At what biaxial strain in the (001) plane does the volume per atom of MgZnO2 (Pmn2_1) reach 12.34 Å³, to within 0.01 Å³? This question is addressed here by calculations with PBEsol in VASP. The set of settings at which calculations were possible is limited to -1, -0.5, 0, +0.5 and +1 %.

The search begins at 0 %, where the value obtained is 12.38 Å³.

The value obtained so far is too high. Since stretching a crystal usually gives it more volume, the next run uses -1 %, which gives 12.30 Å³.

A straight line through the preceding two runs meets the target at approximately -0.50 %. Since -0.5 % is the nearest setting available, the calculation is made there, giving 12.34 Å³.

With this result inside the tolerance, the search is complete after three runs.